Which of the crystals of two elements has the band gap we want?

Here we have 11 crystals of two elements, and we look for one with a band gap of 5.6 eV, within 0.3 eV. The band gap is calculated for one candidate at a time with G0W0@PBE in VASP. Keep in mind that the structures were first relaxed with r2SCAN, and only then were the values calculated with another method.

The mean atomic mass is already known for every candidate. Here it is:

```json
[
  {"candidate": "Si2Sn (I-4m2)", "mean atomic mass (u)": 58},
  {"candidate": "Si5Sn (P3m1)", "mean atomic mass (u)": 43},
  {"candidate": "TiO2 (P6_222)", "mean atomic mass (u)": 27},
  {"candidate": "BeO (P4_2/mnm)", "mean atomic mass (u)": 13},
  {"candidate": "RuSi (P2_13)", "mean atomic mass (u)": 65},
  {"candidate": "SiGe (I2_12_12_1)", "mean atomic mass (u)": 50},
  {"candidate": "Cu2S (P4_32_12)", "mean atomic mass (u)": 53},
  {"candidate": "CdSe (zinc blende)", "mean atomic mass (u)": 96},
  {"candidate": "K3Sb (P6_3/mmc)", "mean atomic mass (u)": 60},
  {"candidate": "TiO2 (P3_121)", "mean atomic mass (u)": 27},
  {"candidate": "MgO (rock salt)", "mean atomic mass (u)": 20}
]
```

For crystals of two elements, a higher mean atomic mass mostly goes with a smaller band gap, as earlier results show. That helps us decide which candidate to try.

The first candidate is Si5Sn, which gives 0.5 eV. Since the result is too low, the next candidate should have a lower mean atomic mass. We take BeO (13 u) and get 10.0 eV. That is too high, so next we try a crystal with a higher mean atomic mass: TiO2 (P6_222), whose mean atomic mass is 27 u. It gives 5.6 eV. So this is the crystal we were looking for, and the search stops here after three runs.